## Finding a wanted effective electron mass among crystals of four elements

I used WC in SIESTA 5.4.2 to find which of 8 crystals of four elements reaches an effective electron mass of 0.144 mₑ. The tolerance was 0.020 mₑ, and each run covered one candidate. The structures were not relaxed with the method used here. That step was done with r2SCAN. Earlier calculations give the minimum direct gap of each candidate. Here they are:

```
candidate   structure  minimum direct gap (eV)
BaSn2PbO6      P4/mmm                    1.457
Al4Cu4Se7S       Imm2                    0.905
Al2Ga3InN6         Cm                    1.702
Mg4PbSe2S3       I4mm                    1.130
SrCaZr2O6      P4/mmm                    3.541
Al2GaIn2P5        R3m                    1.146
Ca3ZrHfO7        I4mm                    3.454
Ba3MgNb2O9      P-3m1                    2.925
```

I went by a trend seen in earlier results for crystals of four elements. Those with a larger minimum direct gap mostly have a larger effective electron mass. I started with Ba3MgNb2O9, which gives 0.722 mₑ. Too high, so I picked Al4Cu4Se7S, whose minimum direct gap is smaller at 0.905 eV. Its result is 0.142 mₑ. This is the one. The search among the crystals stops here.